# Finding a wanted formation energy among crystals of space group Cm

We search 13 crystals of space group Cm for a formation energy of −0.6175 eV/atom within 0.1000 eV/atom, computing one candidate at a time with PBEsol in VASP 6.6.1. The table below lists the volume per atom of each candidate, taken from earlier calculations.

```
candidate      volume per atom (Å³)
CoNi4Pt2RuSi8                 12.84
In3CuSn                       22.74
Al3Ga2As2P3                   21.28
Nb3V3CN5                       9.52
Al5InN6                       11.21
Mg2TiSiO6                     10.82
AlIn6As6P                     26.95
CrFeOs2Sb6As2                 19.73
Al4Sb3As                      27.62
Ta2Nb3CN4                     10.75
AlIn2B2P5                     17.88
LaScNb2O8                     13.22
In4CuAg6Au                    17.88
```

We pick candidates with a simple rule that holds for crystals of space group Cm: a larger volume per atom usually comes with a higher formation energy. AlIn6As6P comes first, with a formation energy of −0.2254 eV/atom. The result lies above the target. You move to a smaller volume per atom and pick In3CuSn (22.74 Å³), which yields 0.0606 eV/atom. The rule of thumb fails for In3CuSn, whose result lies further from the target. Other factors besides the volume per atom matter, and the search continues. To bring the value down, you take AlIn2B2P5, with a smaller volume per atom (17.88 Å³), and obtain −0.1482 eV/atom. To bring the value down, you take CoNi4Pt2RuSi8, with a smaller volume per atom (12.84 Å³), and obtain −0.6327 eV/atom. The value is close enough to −0.6175 eV/atom, so this crystal is the answer.